**Selecting among crystals that contain aluminium by effective hole mass**

Here the aim is to find, among 11 crystals that contain aluminium, one with an effective hole mass of 0.24 mₑ, within 0.03 mₑ. The calculations use HSE06 in VASP 6.6.1 and cover one candidate at a time.

The following table collects known values. It lists the band gap of each candidate, as found in earlier calculations.

| candidate | band gap (eV) |
|---|---|
| NaAlSe2 (I-42d) | 3.7 |
| AlCuHg2Se4 (I-4) | 0.9 |
| Mg2AlCuS4 (I-42m) | 3.5 |
| Al3CuAs2S2 (P-4m2) | 2.3 |
| SrAlGaS4 (P4/nbm) | 3.7 |
| CaZrAl2O6 (R32) | 5.4 |
| AlIn6Sb7 (R3) | 0.6 |
| AlCuS2 (R-3m) | 2.5 |
| AlInP2 (P3m1) | 2.2 |
| Al4C3 (R-3m) | 2.2 |
| AlAgSeS (I2_12_12_1) | 2.7 |

Earlier results for crystals that contain aluminium show that those with a larger band gap mostly have a larger effective hole mass. This guides the choice.

First, CaZrAl2O6 is calculated. The result is 0.96 mₑ.

The value is too high. So the search moves to a smaller band gap. The next candidate is AlAgSeS (2.7 eV), which gives 1.03 mₑ.

This is further from the target than before, although the rule of thumb said otherwise. The case of AlAgSeS shows that the band gap is not all that counts. The search goes on. To lower the result, a crystal with a smaller band gap is selected: AlCuHg2Se4 (0.9 eV). Its calculation yields 0.23 mₑ.

This is the crystal that was looked for. The search ends here.